**Screening crystals of four elements for a chosen maximum zone-centre phonon frequency without LO shift**

Which of 10 crystals of four elements has a maximum zone-centre phonon frequency without LO shift of 246 cm⁻¹, within 20 cm⁻¹? To answer this, we calculate the maximum zone-centre phonon frequency without LO shift of one candidate after another with SevenNet-l3i5 in SevenNet. We begin from the values of volume per atom found in earlier calculations, which are given for each candidate in the table.

| candidate | structure | volume per atom (Å³) |
|---|---|---|
| SrLaSn2O6 | R32 | 14.5 |
| BaSrCuO3 | Imm2 | 16.3 |
| AlIn2SbAs2 | Imm2 | 29.8 |
| Li2NbAsO6 | R3 | 10.8 |
| Mn3Ni3GeP2 | P-6 | 11.9 |
| Al6CoNi3Ru2 | Cmmm | 12.6 |
| CaTi2GeO6 | Fm-3m | 11.7 |
| Ba2LaNbSe6 | C2/m | 31.1 |
| Ga6InSb5N2 | R3m | 24.6 |
| LiLaSn2O6 | I-42m | 13.1 |

Since earlier results for crystals of four elements show that a larger volume per atom mostly accompanies a lower maximum zone-centre phonon frequency without LO shift, we let the volume per atom guide the choice.

The first candidate is BaSrCuO3. Its maximum zone-centre phonon frequency without LO shift comes out as 481 cm⁻¹. As the result is too high, we proceed to Ga6InSb5N2, whose volume per atom of 24.6 Å³ is larger. The calculation gives 615 cm⁻¹. The result for Ga6InSb5N2 has moved away from the target, contrary to the rule of thumb. Evidently the volume per atom is not all that determines the outcome. The search continues. Since the value is too high, the next candidate should have a larger volume per atom. We choose Ba2LaNbSe6 (31.1 Å³), which gives 242 cm⁻¹. This meets the requirement, and the search is complete after three runs.